# How the strain along [001] under uniaxial stress can be chosen to give In2AsP (P-4m2) a set volume per atom

Using PBEsol in VASP, we search for the strain along [001] under uniaxial stress at which the volume per atom of In2AsP (P-4m2) equals 26.911 Å³ to within 0.010 Å³. We should keep in mind that runs are possible only at 0, +0.75, +1.5 and +2.25 %.

The first run, at 0 %, gives 26.772 Å³. We know that stretching a crystal usually gives it more volume. With the current value too low, this points us toward +0.75 %, and the run there gives 26.835 Å³. Fitting a straight line to the last two points, we expect the target at about +1.65 %, so the next run is at +1.5 %, the nearest available setting. It yields 26.908 Å³. The run at +1.5 % gives 26.908 Å³, which meets the target, so we stop here after three runs.